Identification of a crystal with a target band gap among crystals of three elements

Among 12 crystals of three elements, one is to be found whose band gap equals 1.518 eV within a tolerance of 0.070 eV. The candidates are calculated one after another, with HSE06@PBE in GPAW. The calculations were performed on structures previously relaxed with r2SCAN+D3(BJ).

For all candidates, the mean atomic mass is known in advance. The values are as follows.

| candidate | structure | mean atomic mass (u) |
|---|---|---|
| Sn3Se4S2 | P-1 | 82 |
| Sb4Te3S3 | P2_1/m | 97 |
| B2AsN | C2 | 28 |
| Be2BrCl3 | Cm | 34 |
| ZrSeS | P3m1 | 67 |
| In4Se3S3 | P2/m | 79 |
| Mo2SeS3 | P3m1 | 61 |
| W4Se7S | P3m1 | 110 |
| MgAg2F12 | P-4m2 | 31 |
| Pt2SnS6 | C2/m | 78 |
| ZrHf3Se8 | P-1 | 105 |
| WMo3S8 | Cm | 61 |

Earlier results for crystals of three elements show a tendency for a higher mean atomic mass to go with a smaller band gap, and this tendency guides the search. A first calculation is made for In4Se3S3, giving 0.863 eV. As the result is too low, ZrSeS is taken next, its mean atomic mass of 67 u being lower. The calculation gives 1.511 eV. This crystal is therefore the one sought, and the search is ended.